# Ba2SrTi3O9 (Cmmm): setting the density by strain along [100] under uniaxial stress

At which strain along [100] under uniaxial stress does the density of Ba2SrTi3O9 (Cmmm) reach 5.65 g/cm³, within 0.01 g/cm³? Calculations with rigid-ion Morse in LAMMPS 22 Jul 2025 answer this. Sampling is restricted to -2.4, -1.2, 0, +1.2 and +2.4 %, with nothing in between.

A first calculation at -1.2 % returns 5.75 g/cm³.

The value so far is too high. Since stretching a crystal usually lowers its density, the next run moves to +1.2 %, which gives 5.69 g/cm³.

Drawing a straight line through the last two points puts the target near +2.8 %, so +2.4 % comes next and gives 5.65 g/cm³.

This falls within the tolerance, so the search for 5.65 g/cm³ ends with three runs.